# Locating the biaxial strain in the (001) plane at which Ti5NiPd2Si8 (Pm) attains a required in-plane stress

The aim here is to find the biaxial strain in the (001) plane for which Ti5NiPd2Si8 (Pm) has an in-plane stress of -4.67 GPa, to within 0.50 GPa. Calculations were carried out with UPET at the PET-OMat-S level. Runs are available at -2, -1, +1 and +2 % and at no other settings.

The initial setting of -1 % results in -2.40 GPa.

Given that more stretching needs more tensile stress, and that the value found so far is too high, the search continues at -2 %. The result there is -4.88 GPa. As this falls within the tolerance, the search stops, having taken two runs in total.